This entry seeks, among 8 crystals that contain cobalt, one with a formation energy of -0.418 eV/atom, within 0.020 eV/atom. The formation energy is calculated for one candidate at a time with PBE in GPAW 26.7.0. From earlier calculations, the mean nearest-neighbour distance of every candidate is already known:

```
candidate,structure,mean nearest-neighbour distance (Å)
TiCoCu2,Pmmm,2.408
CoNiRuSi6,I4mm,2.348
Ti5Co,R-3m,2.540
Al3Co,P4_2/mnm,2.366
Al8CoCuPtRh,Cmmm,2.502
La2CoSnO6,Fm-3m,2.175
CoNi2RuSi8,P4mm,2.344
Sr2CoH6,Fm-3m,1.837
```

Within crystals that contain cobalt, earlier results link a larger mean nearest-neighbour distance to a higher formation energy in most cases, which guides the choice of candidates.

1. The search opens with Sr2CoH6, whose formation energy comes out as -0.483 eV/atom.
2. Since the result falls short of the target, La2CoSnO6 follows, its mean nearest-neighbour distance being larger at 2.175 Å. The result is -2.166 eV/atom.
3. With La2CoSnO6, the result moves the wrong way, which shows that mean nearest-neighbour distance alone does not decide the outcome. With the result too low, Ti5Co is chosen for its larger mean nearest-neighbour distance of 2.540 Å. It returns -0.096 eV/atom.
4. From a linear estimate the target lies near a mean nearest-neighbour distance of 2.483 Å. Among the candidates left, Al8CoCuPtRh at 2.502 Å is closest. It returns -0.423 eV/atom.

Here the crystal that was looked for is found, and no further candidates are needed.